Among 10 films that contain lutetium, we look for one whose surface energy is 0.9 J/m², give or take 0.1 J/m², using MACE-MPA-0 in MACE to calculate one candidate after another. The table shows the mean nearest-neighbour distance for every candidate, taken from earlier calculations.

```
candidate       crystal structure    film  mean nearest-neighbour distance (Å)
LuB2(11-20)                P6/mmm   9.6 Å                                 2.04
LuTaO4(001)                  P2/c   7.9 Å                                 1.95
LuScO3(001)                  C2/m  17.6 Å                                 2.12
NaLuO2(001)              I4_1/amd  10.1 Å                                 2.21
LuBi(001)               rock salt   9.3 Å                                 3.05
LuGaO3(001)                  C2/m  11.9 Å                                 1.91
LaLuO3(100)                  Pnma  12.0 Å                                 2.20
LaLuN2(110)                P4/mmm   5.0 Å                                 2.24
ThLuAl6(11-20)              P-6m2  15.7 Å                                 2.83
Lu2Si2O7(110)                C2/m   5.3 Å                                 1.74
```

Earlier results for films that contain lutetium show that those with a larger mean nearest-neighbour distance mostly have a lower surface energy. This guides the choice of the next candidate.

1. For LuTaO4(001), the first candidate, the result is 1.3 J/m².
2. The result lies above the target. We move to a crystal with a larger mean nearest-neighbour distance, LaLuN2(110) (2.24 Å), and get 0.4 J/m².
3. That is too low, so the next candidate should have a smaller mean nearest-neighbour distance: LuB2(11-20), at 2.04 Å. It gives 2.5 J/m².
4. A linear estimate from the last two results points to a mean nearest-neighbour distance near 2.19 Å. The closest remaining candidate is LaLuO3(100), with 2.20 Å, and its result is 1.1 J/m².
5. A straight line through the last two results puts the target at a mean nearest-neighbour distance of about 2.22 Å. Of the crystals left, NaLuO2(001) comes nearest, at 2.21 Å, and gives 0.9 J/m².

This is the crystal the search was looking for, found after five runs.